The task is to find, among 11 crystals of four elements, one with a transverse speed of sound of 1.014 km/s, within 0.060 km/s. Candidates are calculated one by one with SevenNet-0 in SevenNet. Below are the candidates with their volume per atom, taken from earlier calculations.

| candidate | structure | volume per atom (Å³) |
|---|---|---|
| ZnPdPb2O6 | R3 | 13.05 |
| Ca2TaSnO6 | P4/mmm | 13.48 |
| Zr2HfWSi4 | Pm | 16.76 |
| AlGa2Cu3O6 | C2/m | 10.97 |
| Ni3SnPbS2 | R-3m | 17.36 |
| CdCu2SiO4 | Pmn2_1 | 12.45 |
| YAgTeO | R3m | 20.78 |
| Hf2SiGeO8 | P2/m | 10.74 |
| HfTiMo2Si8 | P2 | 14.44 |
| TiV2CrO8 | C2/m | 12.45 |
| HfTi2WO8 | C2/m | 11.69 |

The choice is guided by earlier results. For crystals of four elements, a larger volume per atom mostly means a lower transverse speed of sound. The search begins with HfTiMo2Si8. The result is 2.927 km/s. The result is above the target, so we pick a crystal with a larger volume per atom. This is YAgTeO, with 20.78 Å³. It yields 1.024 km/s. Its result meets the target of 1.014 km/s. This crystal is the answer.